Target: a volume per atom of 13.87 Å³ for EuTa2O6 (P4/mmm), within 0.02 Å³. Setting to vary: biaxial strain in the (001) plane. Each value is calculated with PET-OMat-S in UPET 0.3.1. Only -2.4, -1.6, -0.8 and 0 % can be used as settings.

We start at 0 %. The result is 14.02 Å³. The current result is too high. We know that stretching a crystal usually gives it more volume. So we move to −0.8 %. The result there is 13.86 Å³. This meets the target of 13.87 Å³. The search took two runs.